Finding the isotropic strain that sets the pressure of ZnSnP2 (chalcopyrite)

Goal: the isotropic strain where ZnSnP2 (chalcopyrite)'s pressure comes to −1.58 GPa, within 0.20 GPa. Calculations are done with r2SCAN in the unnamed plane-wave code. The available settings are -4.99, -2.83, -0.73, +0.49 and +0.78 %, and no others.

First run: −0.73 %. Result: 1.71 GPa.

The current value is too high. Physics tells us that compressing the lattice raises the pressure. This points to +0.78 %, which gives −1.62 GPa. The result is close enough to −1.58 GPa. The search ends after two runs.